The question here is which of 8 crystals of space group R3m has an elastic constant C13 of 9 GPa, within 2 GPa. The elastic constant C13 is calculated one candidate at a time with PET-OMAD-S in UPET 0.3.1.

Earlier calculations give the volume per atom for every candidate, as shown in the following table.

<table>
<tr><th>candidate</th><th>volume per atom (Å³)</th></tr>
<tr><td>Ca4In4Sb3As</td><td>29.48</td></tr>
<tr><td>Al4SbAs2P</td><td>23.65</td></tr>
<tr><td>ZrSi4GeN8</td><td>9.48</td></tr>
<tr><td>NaBS2</td><td>17.51</td></tr>
<tr><td>Mg3Hg4Se5S2</td><td>26.63</td></tr>
<tr><td>Mg4SiSn3N8</td><td>13.21</td></tr>
<tr><td>K4ZnAsP</td><td>34.31</td></tr>
<tr><td>ZnHg7Te5Se3</td><td>31.59</td></tr>
</table>

Earlier results for crystals of space group R3m show that those with a larger volume per atom mostly have a lower value of the elastic constant C13. This was used to guide the choice of candidates. NaBS2 is calculated first, with a result of 24 GPa. The value is too high. The next choice is therefore Al4SbAs2P, which has a larger volume per atom of 23.65 Å³, and its result is 36 GPa. The result for Al4SbAs2P does not follow the rule of thumb and lies further from the target. This means that other things besides the volume per atom play a part, and the search goes on. Since the result is above the target, a crystal with a larger volume per atom is chosen next. This is ZnHg7Te5Se3, whose volume per atom is 31.59 Å³, and it gives 31 GPa. This is too high, so the next candidate has a larger volume per atom: K4ZnAsP, with 34.31 Å³. It gives 8 GPa. The result is within the tolerance, which means this crystal is the answer, found after four runs.